At which share of Cl replaced by I does the band gap of Cr2Br3Cl3 (single layer) reach 2.6 eV, within 0.1 eV? I answer this with HSE06 calculations in VASP. The crystal structures used here had been relaxed beforehand with r2SCAN. Calculations can be run at 0, 33.3, 66.7 and 100 %, but not at values in between or beyond these.

I start at 0 %, which gives 3.4 eV. Because the first run, at the end of the range, gave a value that was too high, I could only move in one direction. I chose 33.3 % and obtained 3.0 eV. The straight line through the last two results crosses the target at about 67 %. At the nearest setting, 66.7 %, I get 2.6 eV. With that, the target is met and no further runs are needed.